In this example we want to find the biaxial strain in the (010) plane at which the minimum direct gap of Zn6CdO7 (Imm2) comes to 0.30 eV, within 0.01 eV. We answer this with calculations using PBEsol in Quantum ESPRESSO. Only 0, +0.8, +1.6 and +2.4 % are available as settings for the runs, and any answer must be chosen from among them.

To get started, we calculate at 0 % and obtain 0.36 eV. Since the first run sat at the edge of the available settings and its value was too high, all remaining candidates lie on one side. Of these, +1.6 % comes next, and it gives 0.30 eV. This is close enough to 0.30 eV to count as a match, so no further runs are needed. In total we made two runs.